The goal is a crystal with a Young's modulus of 83.75 GPa. A deviation of up to 4.00 GPa is accepted. There are 9 crystals of space group I-42m that contain oxygen to choose from. We calculate them one by one with PBEsol in the unnamed code. The table below gives the formation energy of every candidate. These values come from earlier calculations.

| candidate | formation energy (eV/atom) |
|---|---|
| TaNb3Ga4O16 | −2.3556 |
| KLi2AsO4 | −1.8713 |
| Ta3NbGa4O16 | −2.4133 |
| Cs3NbO8 | −1.4767 |
| Zr3GeO8 | −3.0833 |
| KNa2AsO4 | −1.7535 |
| Ba6AlGaO10 | −2.5116 |
| Mn2AlAgO4 | −1.5238 |
| Zn2AlAgO4 | −1.6311 |

Earlier results for crystals of space group I-42m that contain oxygen show that those with a higher formation energy mostly have a lower Young's modulus. This guides the choice of candidate. Zr3GeO8 is calculated first. It gives 179.22 GPa. The result is too high. We turn to a higher formation energy and choose KNa2AsO4 (−1.7535 eV/atom). It yields 53.06 GPa. This lies below the target. We therefore try KLi2AsO4, whose formation energy is lower, at −1.8713 eV/atom. Its result is 82.09 GPa. This is the crystal that was looked for. The search took three runs.